# Finding the strain along [010] under uniaxial stress that gives Si2CO6 (C2) a chosen minimum direct gap

The aim is to find the strain along [010] under uniaxial stress at which Si2CO6 (C2) has a minimum direct gap of 6.91 eV, within 0.01 eV. Each run is an r2SCAN calculation in VASP 6.6.1. The crystal structures were relaxed beforehand with PBE. Runs can only be done at -2, -1, 0, +1 and +2 %.

A first run at 0 % gives 6.95 eV.

The value lies above the target. Since the direction is not yet known, a second run follows at +1 %. It gives 6.90 eV.

This is within the tolerance, and the search ends after two runs.

An interpolation between the runs puts exactly 6.91 eV at about +0.80 %.